# Target mean nearest-neighbour distance among crystals of three elements

Candidates are taken from 12 crystals of three elements and calculated one by one with UPET at the PET-OMat-S level, until one has a mean nearest-neighbour distance within 0.030 Å of 2.480 Å.

Known values of mean atomic mass for all candidates:

\begin{tabular}{lr}
\hline
candidate & mean atomic mass (u) \\
\hline
MnNi3Pt2 (P4/mmm) & 103.5 \\
CaSnS3 (R3m) & 51.0 \\
Mo3Ge5Sn2 (I-4m2) & 88.8 \\
Ru2SiSn (P-6m2) & 87.2 \\
GeSnC2 (P-4m2) & 53.8 \\
SiSn2Pb (Cm) & 118.2 \\
MgCd3O4 (Amm2) & 53.2 \\
Fe3Ni5Pt4 (Amm2) & 103.4 \\
In3Sb2As (Imm2) & 110.5 \\
Zr3PtS8 (R-3m) & 60.4 \\
Ta2Nb3As5 (C2/m) & 101.5 \\
MgZnF4 (I4\_1/a) & 27.6 \\
\hline
\end{tabular}

Among crystals of three elements, a higher mean atomic mass has mostly gone with a larger mean nearest-neighbour distance in earlier results, and the search uses this. First calculated: Ta2Nb3As5, with a mean nearest-neighbour distance of 2.611 Å. Above target. A candidate with a lower mean atomic mass is taken: Ru2SiSn, mean atomic mass = 87.2 u, giving 2.593 Å. The value is too high. Zr3PtS8, whose mean atomic mass is lower at 60.4 u, is calculated next and gives 2.496 Å. This crystal fits the search, which ends after three runs.